### Search over strain along [001] under uniaxial stress for a target density of InPtSn (half-Heusler)

Calculations with PET-MAD-S 1.6 in UPET were used to find the strain along [001] under uniaxial stress giving InPtSn (half-Heusler) a density of 10.718 g/cm³, within 0.005 g/cm³. The set of settings was fixed in advance at 0, +1.2, +2.4 and +3.6 %, so runs could be made at these values only.

A first run at 0 % gave 10.754 g/cm³. The value so far was too high. Since stretching a crystal usually lowers its density, the next run used +1.2 %, which gave 10.719 g/cm³. That met the target of 10.718 g/cm³ within the tolerance, so the search stopped.